Calculations (PW91, SIESTA) are used to find at which pressure the mean nearest-neighbour distance of Si2GeC (Pm) equals 2.0579 Å, to within 0.0010 Å. No settings other than 0, 1.5, 3 and 4.5 GPa can be run.

Starting at 0 GPa, a value of 2.0816 Å is found. Because pressure usually brings the atoms closer together, and the value obtained so far is too high, the search was moved to 1.5 GPa. This run gave 2.0730 Å. By a straight line through the two latest results, the target lies at about 4.1 GPa. The run at 4.5 GPa, nearest to it, gives 2.0576 Å. This meets the target of 2.0579 Å within the tolerance. No further runs were made.

The table below lists each run described above, in the sequence in which it was made.

| pressure (GPa) | mean nearest-neighbour distance (Å) |
|---|---|
| 0 | 2.0816 |
| 1.5 | 2.0730 |
| 4.5 | 2.0576 |